Finding a match in transverse speed of sound among crystals with the antifluorite structure

The question is which of 15 crystals with the antifluorite structure has a transverse speed of sound of 1.7 km/s, within 0.2 km/s. I calculated the transverse speed of sound with LDA in VASP, one candidate at a time. Earlier calculations give the following mean nearest-neighbour distance for the candidates:

| candidate | mean nearest-neighbour distance (Å) |
|---|---|
| K2S | 3.118 |
| K2Te | 3.438 |
| Mg2C | 2.324 |
| Na2Te | 3.079 |
| Mg2Sn | 2.887 |
| Mg2Ge | 2.730 |
| Li2O | 1.950 |
| Rb2Te | 3.584 |
| Mg2Si | 2.714 |
| Na2S | 2.762 |
| Na2Se | 2.876 |
| Li2Se | 2.537 |
| Li2S | 2.413 |
| Be2C | 1.853 |
| Li2Te | 2.759 |

Looking at earlier results for crystals with the antifluorite structure, those with a larger mean nearest-neighbour distance tend to have a lower transverse speed of sound. I used that to pick candidates. First up: Li2Se, with a transverse speed of sound of 3.1 km/s. That's above the target. Next is Na2Se, whose mean nearest-neighbour distance is larger at 2.876 Å, and it gives 2.4 km/s. Drawing a straight line through the previous two points, the target should be near a mean nearest-neighbour distance of 3.215 Å. The nearest remaining candidate is K2S, at 3.118 Å, which gives 2.3 km/s. Since the result is above the target, I picked a crystal with a larger mean nearest-neighbour distance, K2Te with 3.438 Å, and got 1.6 km/s. This crystal fits 1.7 km/s, which means the search is over after four runs.